I searched 10 crystals of space group Imm2 for a transverse speed of sound of 3.8 km/s within 0.1 km/s. The transverse speed of sound of each candidate was computed individually with rigid-ion Morse in LAMMPS. For all candidates the mean atomic mass is known beforehand, as shown here.

| candidate | mean atomic mass (u) |
|---|---|
| TiZn2Ni2SiO8 | 32.3 |
| MnZn2O3 | 38.9 |
| Mg3Zn4O7 | 31.9 |
| Zn2NiO3 | 39.6 |
| CaZn6O7 | 38.9 |
| Mg2Zn3O5 | 32.5 |
| MgSc2ZnAl2O8 | 25.8 |
| SiGe2SnO8 | 35.0 |
| BaSc2TiO6 | 37.1 |
| Si3Ge2O10 | 26.0 |

Among crystals of space group Imm2, a higher mean atomic mass has mostly gone with a lower transverse speed of sound in earlier results. This guided the choice of candidates.

A first calculation for SiGe2SnO8 gave 3.6 km/s. To bring the value up, I chose Mg2Zn3O5, whose mean atomic mass is lower at 32.5 u. Its result was 2.8 km/s. Against expectation, Mg2Zn3O5 moved the value away from the target, and the mean atomic mass is therefore not the whole story. With the result too low, a lower mean atomic mass was called for, and MgSc2ZnAl2O8 (25.8 u) came next, giving 4.5 km/s. The value was too high. Mg3Zn4O7 has a higher mean atomic mass (31.9 u) and gave 2.8 km/s. The value was too low. Si3Ge2O10 has a lower mean atomic mass (26.0 u) and gave 3.8 km/s. Its value matches the target of 3.8 km/s within the tolerance, so this is the crystal I was looking for.